Runs with PBEsol in VASP are to find the pressure at which the Fermi velocity of FeNiPd2 (P2/m) is 3.022 ×10⁵ m/s, within 0.006 ×10⁵ m/s. The settings are limited to 0, 4, 8 and 12 GPa.

The first setting, 12 GPa, gives 3.061 ×10⁵ m/s. With the first run at an end of the range and its value too high, only one direction is left. Running 8 GPa gives 3.026 ×10⁵ m/s. This is within tolerance, and the search ends after two runs.